# Screening crystals that contain tungsten by formation energy

Which of 12 crystals that contain tungsten has a formation energy of -0.19 eV/atom, within 0.03 eV/atom? We calculated the formation energy one candidate at a time with PBE in Quantum ESPRESSO 7.5. For each candidate the mean atomic mass was known beforehand, as the table shows.

```
candidate   structure  mean atomic mass (u)
Ti2W2C3N         Fmm2                  64.2
WSe3          P-42_1m                 105.2
HgW6SiSe6         P-6                 129.0
W4Mo           I4/mmm                 166.3
NbW2Mo2            Cm                 130.5
TiTa2W3          P2/m                 160.2
Ti2Cu3IrW2       I4mm                 105.8
ZrWN2           P-3m1                  75.8
Zr2WMoSi8        C222                  57.2
TiPtRuW          P4mm                 132.0
Ba2WMoO8          I-4                  56.9
TaWN2           P-3m1                  98.2
```

In earlier results for crystals that contain tungsten, the formation energy was mostly higher where the mean atomic mass was higher. The search uses this as a guide.

The search began with W4Mo, with a result of 0.00 eV/atom. The result exceeds the target, so the next choice was TiPtRuW, with its lower mean atomic mass of 132.0 u. It gives -0.30 eV/atom. This is too low, so we turned to a crystal with a higher mean atomic mass: TiTa2W3, whose mean atomic mass is 160.2 u, gives -0.04 eV/atom. Taken together, the results so far and the rule guiding the search place the wanted crystal at a mean atomic mass between 132.0 u and 160.2 u, but none of the remaining untried candidates falls in that range. The closest result was that of TiPtRuW, at -0.30 eV/atom, so the search ends here after three runs without a match.